# TiO2 (P4_2/mnm): adjusting share of Ti replaced by Si to reach a given lattice parameter a

The question is which share of Ti replaced by Si gives TiO2 (P4_2/mnm) a lattice parameter a of 4.3669 Å, allowing a deviation of 0.0200 Å. I answer it with Quantum ESPRESSO, at the PBEsol level. I can only run calculations at the following settings: 0, 25, 50, 75 and 100 %.

I start at 75 % and obtain 4.3001 Å. That is too low, and one run does not show which way to go, so I make a second run at 25 %. It gives 4.4880 Å. Drawing a straight line through the two latest results, I expect the target at roughly 57 %. The nearest setting I can use is 50 %. It gives 4.3704 Å. This meets the target of 4.3669 Å within the tolerance, so no further run is needed.